We look for the biaxial strain in the (001) plane at which the in-plane stress of Si2GeSn (P-4m2) equals −1.592 GPa, allowing a tolerance of 0.300 GPa. The answer comes from calculations with LDA in VASP 6.6.1. Calculations are available only at the following settings: -2.4, -1.2, +1.2 and +2.4 %.

A first calculation at −2.4 % yields −3.288 GPa. Because more stretching needs more tensile stress, a result that is too low tells us which side to search on. The next run uses +1.2 % and gives 1.442 GPa. The last two results, joined by a straight line, reach the target at about −1.1 %. Taking the nearest available setting, −1.2 %, gives −1.573 GPa. This is close enough to −1.592 GPa to stop, after three runs in total.